For Mg4Te3Se (Cm), we look for the thickness of a film with (010) faces that gives an electron affinity of 3.08 eV (within 0.01 eV). Calculations with PBE in VASP will tell us. Our choice is limited to 4.5, 6.8, 9 and 11.3 Å. Any other setting is outside what we can compute.

Run one, at 6.8 Å, gives 3.22 eV. The result lies above the target. One run gives no direction, so we test 4.5 Å. That gives 3.08 eV. That is within the tolerance, so the search ends.